For TiPt2Se4S2 (single layer), we look for the strain along a shortest lattice vector under uniaxial stress that brings the band gap to 0.464 eV, within 0.008 eV. The runs are done with GFN1-xTB in tblite. Runs can only be done at -2, -1, 0, +1 and +2 %. Nothing in between is available.

A first run at 0 % gives a value of 0.485 eV. This is too high, and a single run does not show which way to go. A second run at −2 % gives 0.398 eV. Between −2 % and 0 % the value crosses the target, so −1 % is tried next, giving 0.445 eV. Between the neighbouring settings −1 % and 0 % the result passes 0.464 eV, yet neither lands within the tolerance. −1 % is nearer, at 0.445 eV. By straight-line interpolation, the target would be reached at about −0.5 %.